Among 11 crystals that contain indium, one with a density of 4.05 g/cm³, within 0.09 g/cm³, was sought. Candidates were calculated one after another with r2SCAN, using the unnamed code. Each candidate's mean atomic mass had been known before the search and is given here.

```
candidate,structure,mean atomic mass (u)
InCu2BSe4,I-4,71.1
AlIn2SbP2,Imm2,73.4
LiInTe2,P3m1,94.2
In4SbAsP2,Cm,89.7
K2InAgCl6,Fm-3m,51.4
Al5InAs6,P3m1,58.3
InPb4Te5,I4/mmm,158.2
SrMg2ZnIn,I4mm,63.3
LiIn2Sn,Heusler,88.8
LiIn2BiSeS,Imm2,92.8
AlInP2,Cm,50.9
```

In earlier results for crystals that contain indium, those with a higher mean atomic mass tended to have a higher density. Candidates were chosen with this in mind.

The first candidate was LiIn2BiSeS, whose density came out as 5.37 g/cm³. To bring the value down, SrMg2ZnIn was calculated next, its mean atomic mass being 63.3 u and thus lower. The result was 4.04 g/cm³. The crystal therefore met the requirement, and the search stopped here.